Problem: at which share of Cl replaced by Br does the refractive index of NaCl (rock salt) reach 1.61, within 0.01? I answer this with PBEsol calculations in Quantum ESPRESSO 7.5. The settings available to me are 0, 25, 50, 75 and 100 %, and nothing in between.

A first run at 25 % yields 1.63. This is too high, and one run does not tell me which way to go, so I try 0 %. It gives 1.60. The result lies within the tolerance, and I end the search. If I interpolate between the runs, the value 1.61 falls at about 8.3 %.